This entry finds the number of layers at which the band gap of SnSe (Pnma) reaches 0.592 eV, within 0.010 eV. Calculations with LDA in CP2K 2026.2 supply each value. The crystal structures come from an earlier relaxation with a different method, rev-vdW-DF2. Runs are possible at 1, 2, 3 and 4 layers only.

A first run at 1 layer returns 0.837 eV. The first result, from a setting at the end of the range, lies above the target. The remaining settings all lie on one side, and the search picks 3 layers from them. This run returns 0.655 eV. The direction is right, the step too small. The next run, at 4 layers, gives 0.587 eV. This lies within the tolerance, so the search stops here.